Which of the magnesium-doped crystals has the wanted substitution energy?

I searched 8 magnesium-doped crystals for one with a substitution energy of 3.3 eV, allowing 0.2 eV either way. The substitution energy of each candidate came from a separate r2SCAN+rVV10 calculation in the unnamed plane-wave code.

We already have the distance to the site's neighbours of each candidate from previous calculations. They are:

```
candidate    crystal structure                      defect  mean distance to neighbours (Å)
Ge2Sb2Te5                P-3m1  Mg-doped, cell of 36 atoms                            2.838
As2Te3                    C2/m  Mg-doped, cell of 30 atoms                            2.920
MnAl2FeRh4              P4/mmm  Mg-doped, cell of 32 atoms                            2.617
Al4Ga2Sb5As               P3m1  Mg-doped, cell of 48 atoms                            2.731
CsLiMoO4                 F-43m  Mg-doped, cell of 28 atoms                            1.899
PbS                  rock salt  Mg-doped, cell of 32 atoms                            2.757
WS2                   P6_3/mmc  Mg-doped, cell of 24 atoms                            2.480
SrTiO3                  I4/mcm  Mg-doped, cell of 40 atoms                            2.698
```

The choice is guided by earlier results for magnesium-doped crystals: in those, a larger distance to the site's neighbours mostly came with a lower substitution energy.

1. Starting with Mg-doped Al4Ga2Sb5As, the calculated substitution energy is 0.4 eV.
2. The value is too low. Going to a smaller distance to the site's neighbours leads to Mg-doped WS2 at 2.480 Å, which gives 3.4 eV.

This is close enough to the target of 3.3 eV, so the search ends here, after two runs.